Among 8 films with (11-20) faces, we look for an electron affinity of 4.4 eV within 0.1 eV, calculating one candidate after another with HSE06@PBE in GPAW. The crystal structures had been relaxed with PBE before these calculations.

Earlier calculations already provide the band gap for every candidate, listed here.

| candidate | crystal structure | film | band gap (eV) |
|---|---|---|---|
| Al3Sb2As(11-20) | P3m1 | 6.4 Å | 0.694 |
| ZnS(11-20) | wurtzite | 3.8 Å | 4.234 |
| Mg2ZnTe2S(11-20) | P3m1 | 8.7 Å | 2.713 |
| AlBN2(11-20) | R3m | 4.3 Å | 2.433 |
| AlGaInAs3(11-20) | P3m1 | 4.2 Å | 2.351 |
| NaYO2(11-20) | R-3m | 6.8 Å | 4.035 |
| LiGaAsI(11-20) | R3m | 6.2 Å | 1.605 |
| SrCaBr4(11-20) | R-3m | 5.2 Å | 4.997 |

For films with (11-20) faces, earlier results link a larger band gap to a smaller electron affinity in most cases. Candidates are picked with this in mind.

The first candidate is SrCaBr4(11-20), and its electron affinity comes out as 2.0 eV.

This is too low, so the next candidate has a smaller band gap: LiGaAsI(11-20), with 1.605 eV. It gives 3.9 eV.

A linear estimate from the last two results gives a band gap of about 0.712 eV. The closest remaining candidate is Al3Sb2As(11-20), at 0.694 eV, which yields 4.7 eV.

Status: no match found. The rule guiding the search, together with the results so far, puts the required band gap between 0.694 eV and 1.605 eV. None of the candidates not yet computed lies there. Closest result: Al3Sb2As(11-20), with 4.7 eV.